**A target density of states near the Fermi level among crystals that contain ruthenium**

The aim is to find, among 12 crystals that contain ruthenium, one with a density of states near the Fermi level of 1.15 states/eV per atom (tolerance 0.04 states/eV per atom). Each candidate is calculated in turn with PBEsol in VASP. Known values of the mean atomic mass for the candidates:

<table>
<tr><th>candidate</th><th>structure</th><th>mean atomic mass (u)</th></tr>
<tr><td>NiPdRuSi6</td><td>Imm2</td><td>48.3</td></tr>
<tr><td>TaRu3</td><td>P6_3/mmc</td><td>121.0</td></tr>
<tr><td>Ru3Ge</td><td>Cu3Au type</td><td>94.0</td></tr>
<tr><td>NiRuGe2</td><td>P2_1/m</td><td>76.3</td></tr>
<tr><td>YRu2P2</td><td>I4/mmm</td><td>70.6</td></tr>
<tr><td>HfCrRuN3</td><td>I4mm</td><td>62.3</td></tr>
<tr><td>Ru2GeO</td><td>P-6m2</td><td>72.7</td></tr>
<tr><td>Co6RuW</td><td>P-6m2</td><td>79.8</td></tr>
<tr><td>TiRuSb2O6</td><td>C2/m</td><td>48.8</td></tr>
<tr><td>Al3NiCuRu</td><td>Amm2</td><td>50.7</td></tr>
<tr><td>CoRu3Mo3</td><td>R3m</td><td>92.9</td></tr>
<tr><td>Ru2Mo</td><td>CdI2 type</td><td>99.4</td></tr>
</table>

Following earlier results for crystals that contain ruthenium, in which a higher mean atomic mass mostly came with a higher density of states near the Fermi level, the choice is made accordingly. The search begins with TiRuSb2O6, at 0.34 states/eV per atom. Below the target, hence CoRu3Mo3 next, whose mean atomic mass of 92.9 u is higher. Result: 1.16 states/eV per atom. This lies close enough to the target of 1.15 states/eV per atom, which makes this crystal the answer.